Determination of the biaxial strain in the (110) plane that yields a prescribed density in AlSb (zinc blende)

Calculations with AM05 in Quantum ESPRESSO are used to find the biaxial strain in the (110) plane for which AlSb (zinc blende) attains a density of 4.17 g/cm³, to within 0.01 g/cm³. The settings considered here are restricted to -1.5, -0.75, 0, +0.75 and +1.5 %.

At 0 %, a value of 4.21 g/cm³ is obtained.

It is known that stretching a crystal usually lowers its density. With the current value too high, the calculation was therefore repeated at +0.75 %, which yielded 4.17 g/cm³. The result is therefore sufficiently close to the target of 4.17 g/cm³, and no further runs were needed.